Which share of Ge replaced by Si gives Ge (diamond) the wanted density

At what share of Ge replaced by Si does the density of Ge (diamond) reach 4.15 g/cm³, within 0.10 g/cm³? Calculations with PBE in VASP answer the question. Runs were possible at a fixed set of values, namely 0, 37.5, 50, 75 and 100 %.

The search begins at 50 %, which gives 3.82 g/cm³. Too low, then. One point alone does not reveal the direction, so the next run is at 37.5 %. It returns 4.16 g/cm³.

That is within the tolerance, so the search ends here. Between the runs, an interpolation puts exactly 4.15 g/cm³ at about 37.9 %.